Calculations with PBE+D3(BJ), performed in VASP, are used to determine the biaxial strain in the (001) plane at which the mean nearest-neighbour distance of SnO (P4/nmm) equals 2.215 Å to within 0.003 Å. Calculations are available only at the following settings: -3, -1.5, 0, +1.5 and +3 %.

The first run, at 0 %, gives 2.243 Å. So far the value is too high. It is known that stretching a crystal usually moves its atoms apart. The search therefore moves to -1.5 %, and the result is 2.229 Å. A linear estimate from the last two runs places the target near -3.0 %. The closest setting available is -3 %, which yields 2.216 Å. The result lies within the tolerance, so the search is concluded.